Screening crystals of space group Imm2 for a given longitudinal speed of sound

The aim is to find, among 12 crystals of space group Imm2, a crystal with a longitudinal speed of sound of 6.245 km/s, to within 0.100 km/s. Each candidate is calculated in turn with PET-OMat-S in UPET.

Each candidate's mean atomic mass is known in advance. The table gives it.

| candidate | mean atomic mass (u) |
|---|---|
| AlGa2Sb2P | 73.5 |
| Ta2V2Si7Ge | 61.1 |
| Ga2InSbN2 | 67.3 |
| Ga2InAsP2 | 65.2 |
| Al2NiCu | 44.1 |
| Sc2Al2GaN5 | 28.4 |
| Al3GaSbAs3 | 62.1 |
| LaYAl2Si2 | 56.3 |
| Zn3Te2Se | 88.4 |
| Ge2Pb5C3 | 121.7 |
| ZrWN2 | 75.8 |
| AlCuPt | 95.2 |

Guide for the choice: in earlier results for crystals of space group Imm2, crystals with a higher mean atomic mass have mostly had a lower longitudinal speed of sound. The search begins with Zn3Te2Se, with a longitudinal speed of sound of 3.777 km/s. Too low. I pick Al2NiCu, with a lower mean atomic mass of 44.1 u, and get 6.224 km/s. That puts it within the tolerance of the target, so this is the crystal sought, found after two runs.